The pressure at which the shortest interatomic distance of LaI3 (Cmcm) reaches 3.056 Å, within 0.009 Å, was sought by calculations at the PBE+D3(BJ) level with the unnamed plane-wave code. Calculations can be performed only at the following settings: 0, 0.9, 2.1, 4.5, 9, 15 and 22.5 GPa.

At 0 GPa, a value of 3.181 Å was obtained in the first run.
So far the result is too high. It is known that pressure usually brings the atoms closer together. Accordingly, 0.9 GPa is chosen as the next setting, and 3.172 Å is obtained.
The last two results, joined by a straight line, place the target at about 12.50 GPa. At 15 GPa, the nearest setting available, 3.059 Å was obtained.
The tolerance is met, and the search is concluded with three runs in total.